We looked for a crystal with an elastic constant C44 of 61.20 GPa, give or take 5.00 GPa, among 10 crystals of space group P4/mmm. Candidates were calculated one by one with revPBE in SIESTA 5.4.2. From earlier calculations, the candidates have the following values of volume per atom:

| candidate | volume per atom (Å³) |
|---|---|
| Ba2TiPbO6 | 15.068 |
| Al2Ru | 17.282 |
| ZrHfN2 | 12.128 |
| Al2Ir | 17.418 |
| CsHg4As3 | 28.232 |
| Al2Pt | 18.101 |
| TiNbC2 | 10.916 |
| Al2NiCu | 12.794 |
| CrWO6 | 13.193 |
| TiWC2 | 10.388 |

In earlier results for crystals of space group P4/mmm, the ones with a larger volume per atom have mostly had a lower elastic constant C44. We use this to pick the next candidate.

A first calculation for Al2Pt gives an elastic constant C44 of 54.35 GPa.

Too low. We move to a smaller volume per atom and try Al2Ru (17.282 Å³), which gives 69.54 GPa.

The result is above the target, so the next candidate should have a larger volume per atom. Al2Ir, with 17.418 Å³, comes out at 59.21 GPa.

So this is the crystal we were looking for.